**Finding the thickness of a film with (100) faces that gives Al4InSb4P (I-4) the desired mean nearest-neighbour distance**

Calculations with MACE-MPA-0+D3(BJ) in MACE 0.3.16 were used to determine at which thickness of a film with (100) faces the mean nearest-neighbour distance of Al4InSb4P (I-4) comes to 2.548 Å, within 0.002 Å. Runs are available at 4.8, 9.6, 14.4 and 19.2 Å and at no other settings, which means the setting in question can only be one of these.

The first run, at 4.8 Å, gives 2.606 Å.

The first run sat at one end of the available settings, and its value came out too high. That left settings on one side only, so the search moved to 9.6 Å, which gave 2.566 Å.

The change went the right way but fell short, and a run further along, at 14.4 Å, yields 2.552 Å.

Since the step was in the right direction yet too small, the next setting, 19.2 Å, lies further on. It gives 2.547 Å.

This satisfies the tolerance, and the search is complete.